Which biaxial strain in the (100) plane gives V5SiB2 (I4/mcm) a density of 5.69 g/cm³, within 0.01 g/cm³, is the question here, and calculations with PET-OMat-S in UPET settle it. We restrict the runs to -1.6, -0.8, 0, +0.8 and +1.6 %, and no intermediate settings are computed.

At 0 %, the first calculation yields 5.62 g/cm³.

The current result is too low, and stretching a crystal usually lowers its density. The next run therefore uses -0.8 % and yields 5.69 g/cm³.

This meets the target of 5.69 g/cm³ within the tolerance, so no further runs are needed.